At which pressure would the mean nearest-neighbour distance of Cd3Te2S (Cm) come to 2.6867 Å, within 0.0020 Å? We answered this with optB88-vdW runs in SIESTA 5.4.2. The available runs covered 0, 0.5, 1 and 2 GPa and no other settings.

The first run, at 0 GPa, gave 2.6968 Å.
So far the value had been too high. As pressure usually brings the atoms closer together, the search continued at 1 GPa, where the result was 2.6780 Å.
From a straight line through the last two points, the target lay at about 0.54 GPa. The run at 0.5 GPa, the nearest setting, gave 2.6874 Å.
The run at 0.5 GPa gave 2.6874 Å, which met the target of 2.6867 Å, after three runs.